I search for the strain along [111] under uniaxial stress at which the uniaxial stress of FeSi (P2_13) comes to 6.16 GPa, accepting a deviation of 0.70 GPa. Each run is an r2SCAN calculation in VASP. For the calculations, I am limited to -1.6, -0.8, +0.8 and +1.6 %.

Starting at +0.8 %, I get 3.38 GPa. +1.6 % is the next setting I try, because the value is too low and more stretching needs more tensile stress. It yields 6.62 GPa. This satisfies the tolerance, so no further run is needed. Interpolation between the runs places exactly 6.16 GPa near +1.486 %.